## Finding the thickness of a film with (10-10) faces that gives ZnTe (wurtzite) a set minimum direct gap

The task: find the thickness of a film with (10-10) faces that gives ZnTe (wurtzite) a minimum direct gap of 1.44 eV, within 0.03 eV. We calculate with PBE in VASP. Our data set gives results at 3.8, 7.5, 11.3 and 15.1 Å only.

We begin with 11.3 Å. This gives 1.56 eV. The value is too high. One run does not show which way to go, so we try 15.1 Å. It gives 1.45 eV. This meets the target of 1.44 eV. The search ends.